The question is at which strain along [0001] under uniaxial stress the maximum atomic spin moment of Mn6GaSn (P-6m2) equals 1.34 μB, to within 0.01 μB. It is answered by PBEsol calculations carried out in the unnamed code. Runs are available only at the following settings: -1.6, -0.8, 0, +0.8 and +1.6 %.

Run 1, at −0.8 %: 1.38 μB.

This is above the target. One run does not show in which direction to move, so a second run is made at −1.6 %. It gives 1.34 μB. At −1.6 %, with 1.34 μB, the condition is fulfilled, and the search ends after two runs.